**A crystal with a chosen transverse speed of sound among crystals of three elements**

Target: a transverse speed of sound of 2.360 km/s, within 0.100 km/s. The candidates are 13 crystals of three elements. Their transverse speed of sound is calculated one by one with LDA in the unnamed plane-wave code.

The mean nearest-neighbour distance of every candidate is known from earlier calculations. It is listed below.

| candidate | structure | mean nearest-neighbour distance (Å) |
|---|---|---|
| In4As3P | P-43m | 2.567 |
| ScTiN2 | P4/mmm | 2.143 |
| Si7Ge8Sn | F-43m | 2.393 |
| MnGaCo2 | Heusler | 2.412 |
| NiCu2Hg | P4/mmm | 2.597 |
| ScPdSn | half-Heusler | 2.711 |
| SiSn3C4 | P-43m | 2.003 |
| Ba4Se3S5 | P1 | 2.524 |
| CoNiPt4 | P4/mmm | 2.571 |
| LuTaO4 | Pc | 1.942 |
| RbAgF3 | cubic perovskite | 2.305 |
| HfWN2 | P-6m2 | 2.175 |
| In4Bi3Sb | P-43m | 2.836 |

Among crystals of three elements, a larger mean nearest-neighbour distance mostly goes with a lower transverse speed of sound. Earlier results show this. The choice of candidate follows from it.

1. The opening candidate is MnGaCo2, with a result of 3.257 km/s.
2. This lies above the target. The search moves to a larger mean nearest-neighbour distance. The candidate is NiCu2Hg (2.597 Å), and it gives 2.243 km/s.
3. Drawn straight through the last two results, the line meets the target near 2.576 Å in mean nearest-neighbour distance. CoNiPt4 comes nearest of the rest, at 2.571 Å. The value is 2.405 km/s.

The match is found. The search ends here, after three runs.